### Identifying a crystal with a chosen density of states near the Fermi level among crystals that contain titanium

Using PBEsol in VASP 6.6.1, we calculate the density of states near the Fermi level of 11 crystals that contain titanium in sequence until one reaches 0.45 states/eV per atom within 0.03 states/eV per atom.

Previous calculations provide the following values of mean nearest-neighbour distance for the candidates:

| candidate | mean nearest-neighbour distance (Å) |
|---|---|
| Ti4NbN5 (Immm) | 2.10 |
| Rb3TiF6 (I4/mmm) | 2.18 |
| Ti2IN (P-6m2) | 2.37 |
| La2TiGaS6 (Fm-3m) | 2.52 |
| Ti3MoSi2 (Fmm2) | 2.54 |
| Ti3Ta3C4 (P3m1) | 2.12 |
| Ti2CuRu (P4mm) | 2.56 |
| TiNbGeC (R3m) | 2.28 |
| TiSnC2 (R-3m) | 2.24 |
| Ti4Co5Ni (P4/mmm) | 2.48 |
| Ti3V2WSi2 (Pm) | 2.58 |

Guided by earlier results for crystals that contain titanium, in which the density of states near the Fermi level is mostly higher where the mean nearest-neighbour distance is larger, the search proceeds accordingly.

For Ti3MoSi2, the first candidate, the density of states near the Fermi level comes out as 0.76 states/eV per atom. To lower the result, the search moves to a smaller mean nearest-neighbour distance with TiNbGeC (2.28 Å), which gives 0.57 states/eV per atom. Linear estimation gives a mean nearest-neighbour distance of about 2.12 Å for the target. Among the candidates left, Ti3Ta3C4 lies nearest at 2.12 Å, and its result is 0.63 states/eV per atom. Against expectation, the value for Ti3Ta3C4 moved away from the target, showing that mean nearest-neighbour distance is not all that counts. Since the value lies above the target, we choose Ti4NbN5, a crystal with a smaller mean nearest-neighbour distance (2.10 Å). It returns 0.43 states/eV per atom. No further candidates need to be examined, since this crystal meets the tolerance.